### Finding the biaxial strain in the (010) plane that gives Ni2Pt2SiGe3 (Pm) a target density

The question here is at which biaxial strain in the (010) plane the density of Ni2Pt2SiGe3 (Pm) reaches 10.592 g/cm³, within 0.020 g/cm³. We answer it with PBEsol calculations in the unnamed code. Only the following settings are available for runs: -1.5, 0, +1.5 and +3 %.

At 0 %, the first calculation comes out at 10.828 g/cm³. Running +1.5 % next gives 10.707 g/cm³. This setting was chosen because the value was too high and stretching a crystal usually lowers its density. The last two results, joined by a straight line, point to about +2.9 %. Running at the nearest available setting, +3 %, gives 10.606 g/cm³. This is within the tolerance of the target, so the search stops here.